Problem: for Si2SnO6 (C222), which pressure brings the mean nearest-neighbour distance to 1.6456 Å within 0.0010 Å? Each trial is a SevenNet-l3i5 calculation in SevenNet 0.13.0. Only the settings 0, 2.5, 5 and 7.5 GPa can be used for runs.

A first run at 7.5 GPa yields 1.6406 Å. The value is too low. We know that pressure usually brings the atoms closer together, so 5 GPa is the setting to try, and it yields 1.6458 Å. The run at 5 GPa gives 1.6458 Å, close enough to 1.6456 Å. That ends the search after two runs. Between the runs, an interpolation puts exactly 1.6456 Å at about 5.10 GPa.